You wanted to know at which biaxial strain in the (0001) plane CrFeO3 (R3c) has a mean nearest-neighbour distance of 1.991 Å, to within 0.001 Å. I ran SevenNet-0 in SevenNet at several settings to find out. Only -1, 0, +1 and +2 % are available as settings for these runs.

At 0 %, the first result was 1.981 Å. With the current value too low, and given that stretching a crystal usually moves its atoms apart, the sensible next step was +2 %. It produced 2.001 Å.

The last two runs, joined by a straight line, point to roughly +1.0 %. I used +1 %, the closest available, and it gave 1.991 Å. With that, the target of 1.991 Å is met within the tolerance, and the search is done.